**Searching crystals that contain hafnium for a crystal with a given density**

Among 11 crystals that contain hafnium, we look for a density of 6.5 g/cm³ within 0.3 g/cm³, running PET-OMat-S calculations in UPET for one candidate at a time. The following table gives the known mean atomic mass for each candidate.

```
candidate	structure	mean atomic mass (u)
Hf2VAlO8	I-4	46.91
Zr2HfTiN2	Amm2	72.80
Hf2Si3C5	P3m1	50.13
Ce2HfO6	Immm	61.64
ZrHf2TiO8	R3m	52.01
HfRu	CsCl type	139.78
Hf2SiC	Pmn2_1	99.27
HfTiNi2O6	R3	43.97
ZrHfV4N6	C2/m	46.46
Sc2HfNbAg4	Pmm2	99.10
HfTa2C3	P-3m1	96.07
```

The search relies on earlier results for crystals that contain hafnium, in which a higher mean atomic mass mostly comes with a higher density.

For Hf2SiC, the first candidate, we get 10.2 g/cm³.

To bring the value down, we take ZrHf2TiO8, a crystal with a lower mean atomic mass of 52.01 u. The result is 8.1 g/cm³.

The last value lies above the target, so the next candidate needs a lower mean atomic mass. We choose HfTiNi2O6 (43.97 u), which gives 6.7 g/cm³.

With this result the crystal matches 6.5 g/cm³, and the search stops after three runs.